## Finding the biaxial strain in the (001) plane that gives Ni2SiGe (Pmc2_1) the strain normal to the plane we want

Here we're looking for the biaxial strain in the (001) plane that gives Ni2SiGe (Pmc2_1) a strain normal to the plane of 4.268 %, within 0.400 %. The calculations are done with SevenNet-l3i5 in SevenNet. Keep in mind that the choices are -3, -1.5, +1.5 and +3 %. We can't do a run at any other setting.

Our first run is at +1.5 %, and it comes out at -1.966 %.

The value so far is too low, and we know that a crystal that is stretched in a plane usually gets thinner across it. That points us to -3 %, which gives 4.514 %.

This is close enough to 4.268 %, within the tolerance, so the search is done after two runs.

For the record, interpolation between the runs puts exactly 4.268 % at about -2.83 %.